## Finding the pressure that gives Al3In3Sb3As2P (Cm) a chosen mean nearest-neighbour distance

We look for the pressure at which the mean nearest-neighbour distance of Al3In3Sb3As2P (Cm) reaches 2.577 Å, within 0.002 Å, using PBE in CP2K 2026.2. Only the settings 0, 0.5, 1, 1.5 and 2 GPa are available for runs.

We start at 0 GPa and obtain 2.602 Å.

Next comes 0.5 GPa, chosen because pressure usually brings the atoms closer together and the value so far is too high. This run gives 2.594 Å.

A straight line through the last two runs reaches the target at about 1.56 GPa. The nearest available setting is 1.5 GPa, which gives 2.577 Å.

This lies within the tolerance of the target, so the search ends after three runs.